At which strain along [001] under uniaxial stress does the transverse strain of Ni3CuSn2Bi (Cm) reach -0.9 %, within 0.1 %? Calculations with PBE in SIESTA should answer this. Calculations can be done at -2, -1, +1 and +2 % and at no other setting.

The first run, at +1 %, gives -0.4 %.

We are too high at the moment. Since a crystal that is stretched in one direction usually shrinks across it, +2 % is the sensible next step. It comes out at -0.9 %. That is within the tolerance, so the search stops here.